### CdHg5Te6 (C2): adjusting biaxial strain in the (001) plane to reach a set minimum direct gap

We looked for the biaxial strain in the (001) plane at which CdHg5Te6 (C2) has a minimum direct gap of 1.18 eV, to within 0.01 eV, using HSE06@PBE in GPAW 26.7.0. Structure relaxation had been done in advance, with PBE. Only the settings 0, +1, +2 and +3 % were available for the runs.

At 0 %, the first calculation gave 1.11 eV.
After the first run at the end of the range gave too low a value, the only settings left were on one side of it. We ran +2 % next. The result was 1.22 eV.
A straight line through the last two runs reached the target at about +1.3 %. The nearest available setting was +1 %, which gave 1.18 eV.
This was within the tolerance, so the search ended after three runs.